We searched for the pressure at which the mean nearest-neighbour distance of MnPt3 (Cu3Au type) equals 2.7447 Å to within 0.0010 Å. All runs used r2SCAN as implemented in VASP. The calculations are limited to 0, 1.5, 3 and 6 GPa.

At 1.5 GPa, the first calculation gave 2.7604 Å. So far the result is too high. It is known that pressure usually brings the atoms closer together. The search therefore moves to 3 GPa. There the value is 2.7548 Å. Drawing a straight line through the last two results gives about 5.7 GPa for the target. The closest setting available, 6 GPa, gave 2.7441 Å. This lies within the tolerance of the target value. No further runs are needed.